A search for a set maximum zone-centre phonon frequency without LO shift across crystals that contain molybdenum

We search 13 crystals that contain molybdenum for a maximum zone-centre phonon frequency without LO shift of 975 cm⁻¹ within 20 cm⁻¹, running r2SCAN in the unnamed code on one candidate after another.

The table below lists the mean nearest-neighbour distance of each candidate from earlier calculations.

| candidate | structure | mean nearest-neighbour distance (Å) |
|---|---|---|
| Ta2MoO8 | Cmm2 | 1.868 |
| Zr2MoC | P6_3/mmc | 2.463 |
| TiMo2 | I4/mmm | 2.694 |
| Ta2ZnMo | Heusler | 2.772 |
| Al2Mo | P4/mmm | 2.658 |
| Zr2MoC2N | P3m1 | 2.247 |
| Nb2Mo | P-3m1 | 2.775 |
| ZrMoN2 | P4/mmm | 2.222 |
| WMo2C3 | P-6m2 | 2.194 |
| MoAs | P6_3/mmc | 2.548 |
| RuMo2 | I4/mmm | 2.668 |
| TaWMo2 | Heusler | 2.759 |
| NbMoSiC | P-6m2 | 2.284 |

Earlier results show a trend within crystals that contain molybdenum. A larger mean nearest-neighbour distance mostly comes with a lower maximum zone-centre phonon frequency without LO shift, which points to the next candidate. The first candidate is ZrMoN2, with a maximum zone-centre phonon frequency without LO shift of 490 cm⁻¹. To raise the value, we pick a crystal with a smaller mean nearest-neighbour distance, Ta2MoO8 at 1.868 Å. It gives 969 cm⁻¹. This crystal meets the target of 975 cm⁻¹, so the search ends after two runs.